Target: an isotopically pure lattice thermal conductivity at 300 K of 18.6 W/(m K) ± 0.3 W/(m K) for LiF (rock salt). Setting varied: biaxial strain in the (111) plane. Method: PET-MAD-S 1.6, run in UPET 0.3.1. The accessible settings are limited to -2, -1, 0 and +1 %.

The first run, at 0 %, gives 14.2 W/(m K). The value is below the target, but one run cannot show the direction. At -2 % the result is 18.6 W/(m K). The target 18.6 W/(m K) is met within the tolerance, and the search ends.